The task is to find, among 14 crystals that contain oxygen, a crystal whose density is 5.737 g/cm³ within 0.200 g/cm³. Each candidate is calculated in turn with LDA, using the unnamed code. The table below lists the mean atomic mass of every candidate, known beforehand.

```
candidate            mean atomic mass (u)
LaTiAlPbO6 (F-43m)                     52
LaHfAlPbO6 (F-43m)                     65
HfTi2WO8 (Cm)                          49
ZrSiGe2O8 (C2/m)                       33
Zn5CdS2O4 (P3m1)                       47
LiLaSO (P4/nmm)                        48
SiO2 (P4_12_12)                        20
LaBiSe2O (P4/nmm)                     104
ScInO3 (R-3)                           42
BaTaNb2O6 (Amm2)                       60
SiCO4 (P-6m2)                          17
Na2Li2Ta3NbO12 (R3)                    44
In2CdGeO6 (P-6m2)                      51
SnO (P4/nmm)                           67
```

The choice of candidate rests on a trend from earlier results for crystals that contain oxygen. Those with a higher mean atomic mass mostly show a higher density.

We start with LaBiSe2O and obtain 7.270 g/cm³. Above the target: the next choice is SnO, with a lower mean atomic mass of 67 u, giving 6.771 g/cm³. This is too high, so the next candidate has a lower mean atomic mass: BaTaNb2O6, at 60 u. It gives 7.924 g/cm³. Against the rule of thumb, BaTaNb2O6 moved the value away from the target. The mean atomic mass alone does not decide the outcome. Since we are above the target, we move to a lower mean atomic mass and try ZrSiGe2O8, with a mean atomic mass of 33 u. This gives 5.719 g/cm³. The search ends with ZrSiGe2O8, whose value of 5.719 g/cm³ meets the target of 5.737 g/cm³.